# The effective hole mass as a criterion for choosing among crystals of space group P31m that contain sulfur

There are 10 crystals of space group P31m that contain sulfur to choose from. We look for one with an effective hole mass of 0.297 mₑ, within 0.020 mₑ, calculating one candidate at a time with PBEsol in the unnamed plane-wave code.

The following table gives the band gap of the candidates. The values come from earlier calculations.

| candidate | band gap (eV) |
|---|---|
| Zn6Te3Se2S | 0.4 |
| Cd6SeS5 | 1.0 |
| ZnCd5SeS5 | 1.0 |
| Mg3Zn2CdSe3S3 | 1.7 |
| Pb6Te3SeS2 | 0.9 |
| MgCd5SeS5 | 1.3 |
| Cs4Au6S5 | 2.2 |
| Al2GaAg3S6 | 1.3 |
| Mg3ZnCd2Se3S3 | 1.6 |
| Zn6Te3SeS2 | 0.3 |

Earlier work on crystals of space group P31m that contain sulfur shows a common tendency. Those with the larger band gap mostly also have the larger effective hole mass. The next candidate is chosen with this in mind.

1. A first calculation for MgCd5SeS5 gives an effective hole mass of 0.382 mₑ.
2. The next candidate, Cd6SeS5, has a smaller band gap of 1.0 eV, since the last result was too high. It gives 0.290 mₑ.

This lies within the tolerance. This crystal is the one that was sought.